The question was at which thickness of a film with (100) faces the mean nearest-neighbour distance of SiO2 (rutile) reaches 1.704 Å, within 0.002 Å. It was answered by calculations with PET-OMat-S in UPET 0.3.1. No runs can be made at settings other than 4.2, 6.3, 8.4 and 10.5 Å.

The search was started at 6.3 Å, where 1.739 Å was obtained. Too high a value was obtained, and one run does not show which way to go. A second run at 10.5 Å gave 1.749 Å. Since the value moved away from the target, a run on the other side at 4.2 Å followed and gave 1.704 Å. This agrees with the target of 1.704 Å within the tolerance. In total, three runs were made.